Question: which of 11 crystals that contain gallium has an effective hole mass of 0.221 mₑ, within 0.050 mₑ? The effective hole mass is calculated with r2SCAN+D3(BJ) in VASP, one candidate at a time. Before these calculations, the structures were relaxed with PBE+D3(BJ).

Below is the band gap for each candidate, taken from earlier calculations.

| candidate | structure | band gap (eV) |
|---|---|---|
| Ga3InSeS3 | P3m1 | 1.56 |
| Ga3InSe3S | P3m1 | 1.23 |
| Al3Ga5Se6S2 | P3m1 | 1.30 |
| GaInS2 | R3m | 1.37 |
| Al2Ga5InSe8 | P3m1 | 1.25 |
| Al2GaBN4 | Pmm2 | 2.44 |
| GaInSeS | R3m | 1.19 |
| Ca3Ga2Cl2O5 | I4/mmm | 3.27 |
| GaInS2 | P3m1 | 1.38 |
| GaInSe2 | P-6m2 | 0.90 |
| Ga4TeSe3 | P3m1 | 0.86 |

In crystals that contain gallium, the effective hole mass is mostly larger where the band gap is larger. Earlier results show this, and we use it to choose.

Start with GaInS2 (R3m). Result: 0.356 mₑ.

The last result is too high. So a crystal with a smaller band gap is next: GaInSeS, with 1.19 eV. It gives 0.292 mₑ.

From the last two results, a straight line gives a band gap of about 0.99 eV. The candidate GaInSe2, at 0.90 eV, is nearest. It gives 0.248 mₑ.

The result is within the tolerance. The search ends with this crystal.